## Finding the biaxial strain in the (0001) plane that gives ScAlN2 (P3m1) a chosen mean nearest-neighbour distance

Suppose we want the mean nearest-neighbour distance of ScAlN2 (P3m1) to be 1.9502 Å, within 0.0005 Å. At which biaxial strain in the (0001) plane does this happen? We find out through calculations with PBEsol, run in Quantum ESPRESSO. Only 0, +0.8, +1.6 and +2.4 % are available as settings for the runs, and any answer must be chosen from among them.

The first run is made at 0 % and gives a value of 1.9393 Å. Since the result so far is too low and since stretching a crystal usually moves its atoms apart, the sensible next step is +0.8 %. Running it gives 1.9425 Å. The last two runs define a straight line that crosses the target at around +2.73 %. At +2.4 %, the closest setting to that, the result is 1.9499 Å. That result is close enough to the target, 1.9502 Å, and the search ends after three runs.